## Setting biaxial strain in the (0001) plane to obtain a target volume per atom for Mn3Al3IrSn (P-6m2)

For Mn3Al3IrSn (P-6m2), the biaxial strain in the (0001) plane was sought at which the volume per atom equalled 13.829 Å³ to within 0.020 Å³. The runs used PBE in GPAW. Calculations could be carried out only at -2.4, -1.6, -0.8 and 0 %.

A first calculation was made at 0 %. The result was 14.306 Å³. The run left the value too high. As stretching a crystal usually gives it more volume, the setting was moved to −0.8 %, and the result was 14.153 Å³. The last two runs, joined by a straight line, pointed to about −2.49 %. At −2.4 %, the closest available setting, the result was 13.834 Å³. This met the target: at −2.4 % the value was 13.834 Å³, after three runs in total.

Each run from the steps above appears in the table below, listed in the order of execution.

\begin{tabular}{lr}
\hline
strain (\%) & volume per atom (Å³) \\
\hline
0 & 14.306 \\
-0.8 & 14.153 \\
-2.4 & 13.834 \\
\hline
\end{tabular}